The density across crystals of three elements: finding a match

Our goal is a crystal with a density of 8.2 g/cm³, within 0.2 g/cm³, among 11 crystals of three elements. With rVV10 in the unnamed code, we calculate one candidate at a time until we find one.

To guide the choice, the table below lists the mean atomic mass of each candidate, which is already known.

| candidate | mean atomic mass (u) |
|---|---|
| Bi4SeS (P-3m1) | 157.8 |
| Mg3Sn5O8 (P4mm) | 49.7 |
| ZrVS4 (P-3m1) | 45.1 |
| H8C9S (P2_1/c) | 8.2 |
| TiVS4 (P-3m1) | 37.8 |
| HfVS4 (P-3m1) | 59.6 |
| Hf4Te7S (P3m1) | 136.6 |
| Hf4Te5S3 (Cm) | 120.7 |
| H8SeC9 (P2_1/c) | 10.8 |
| GeSnS3 (P2_1/c) | 57.5 |
| H4C8N (P-1) | 8.8 |

The choice of candidates is guided by earlier results for crystals of three elements, in which a higher mean atomic mass mostly comes with a higher density.

The first candidate is GeSnS3, and the calculation gives 3.8 g/cm³.

Because the value is below the target, we look for a higher mean atomic mass and take Bi4SeS (157.8 u). Its result is 8.3 g/cm³.

That makes this crystal the one sought, and no further candidates need to be checked.